**Finding the strain along [001] under uniaxial stress that gives Zn5Te2Se3 (Imm2) the desired minimum direct gap**

At which strain along [001] under uniaxial stress does the minimum direct gap of Zn5Te2Se3 (Imm2) come to 1.305 eV, within 0.006 eV? The question was answered with r2SCAN calculations carried out in VASP 6.6.1. Runs are available at -1, 0, +1 and +2 % and at no other settings, which means the setting in question can only be one of these.

The initial run is made at 0 % and gives 1.342 eV. As the result is too high and the direction of change is not yet known, the next run is placed at -1 %, which yields 1.384 eV.

Drawing a straight line through the two most recent points puts the target at roughly +0.9 %, and the run at +1 %, the nearest available setting, yields 1.305 eV. This satisfies the tolerance, and the search is complete.